## Finding the share of P replaced by As that gives Ca2PI (R-3m) a chosen lattice parameter c

Calculations with PBEsol in Quantum ESPRESSO are used to find the share of P replaced by As at which the lattice parameter c of Ca2PI (R-3m) comes to 21.993 Å, within 0.003 Å. For this question the available settings are 0, 33.3, 66.7 and 100 %. No other values can be computed.

The first run, at 66.7 %, gives 22.011 Å. With the result too high and only one point so far, a second run at 100 % is needed. It yields 22.026 Å. Drawing a straight line through the two latest points puts the target at roughly 27 %. At 33.3 %, the nearest available setting, the result is 21.992 Å. This is within the tolerance of the target, so the search ends after three runs.